Pressure and the bulk modulus of KBr (rock salt)

Sought here is the pressure at which KBr (rock salt) attains a bulk modulus of 29.15 GPa, within 1.00 GPa, as calculated with PBEsol in VASP. Runs are restricted to 0, 1.5, 3 and 6 GPa, and no intermediate settings can be computed.

Starting at 0 GPa, the calculation yields 15.54 GPa. Because the opening run already used the outermost setting and came out too low, the search could move in one direction only. The next run used 1.5 GPa, with the result 22.57 GPa. According to a straight line through the last two runs, about 2.9 GPa should meet the target. The run at 3 GPa, the closest setting, gives 29.32 GPa. With this, the search is complete after three runs.